Locating the biaxial strain in the (11-20) plane at which CdS (wurtzite) reaches a target volume per atom

This section describes a search: at which biaxial strain in the (11-20) plane does the volume per atom of CdS (wurtzite) come to 25.632 Å³, within 0.050 Å³? The calculations were done with PBEsol, using CP2K. Only the settings -2.4, -1.2, 0, +1.2 and +2.4 % can be computed, and the search is restricted to these values.

At 0 %, the first calculation gives 25.073 Å³. The result so far is too low, and stretching a crystal usually gives it more volume. On that basis the search continues with +2.4 %, which returns 25.616 Å³. Since this is within the tolerance, we stop here.